### Choosing the share of Te replaced by Se for a set density in AgTe3 (Im-3m)

This search looks for the share of Te replaced by Se that gives AgTe3 (Im-3m) a density of 7.003 g/cm³ ± 0.020 g/cm³. The runs are made with PBE in GPAW. Runs are possible only at 0, 33.3, 66.7 and 100 %.

A first calculation at 100 % yields 6.630 g/cm³. The first run used a setting at one end of the range. Its value was too low. Only settings on one side remain. The next run uses 33.3 %. It gives 6.999 g/cm³. The result is close enough to the target. No further runs are needed.